This entry records the search for a crystal, among 11 crystals of four elements, with a formation energy of −0.67 eV/atom, within 0.10 eV/atom. The formation energy is calculated with PBE in Quantum ESPRESSO 7.5, one candidate at a time.

For all candidates, the mean atomic mass is available in advance, as shown below.

| candidate | structure | mean atomic mass (u) |
|---|---|---|
| CrWMoC2 | R3m | 71.2 |
| GaAuAsP | R3m | 93.1 |
| YGa6InN8 | P-42m | 45.9 |
| BaTi3Pb2O9 | Cmmm | 56.0 |
| SiGe3N4O2 | P1 | 33.4 |
| NbCrCN | P4/mmm | 42.7 |
| YAl3Ga2N6 | Cm | 32.8 |
| LaAl2BiO6 | Imm2 | 49.8 |
| MnFe3CoPd3 | Pmm2 | 75.1 |
| CoNiCuIr | Pmm2 | 93.3 |
| KNa2SbBr6 | P4/m | 68.6 |

Among crystals of four elements, earlier results indicate that a higher mean atomic mass mostly goes with a higher formation energy. The choice of candidates follows this trend.

The initial calculation, for YAl3Ga2N6, returns −1.01 eV/atom. Too low. The search turns to NbCrCN, whose mean atomic mass of 42.7 u is higher, and finds −0.48 eV/atom. The straight line defined by the last two results meets the target at a mean atomic mass of approximately 39.2 u. The next calculation is therefore for SiGe3N4O2, whose mean atomic mass of 33.4 u is the closest available, and it gives −0.80 eV/atom. After three runs, the search is closed without a result. The rule used to select candidates, taken together with the values already computed, places the required mean atomic mass between 33.4 u and 42.7 u. No untried candidate lies in this range. Of the crystals examined, SiGe3N4O2 came nearest, with −0.80 eV/atom.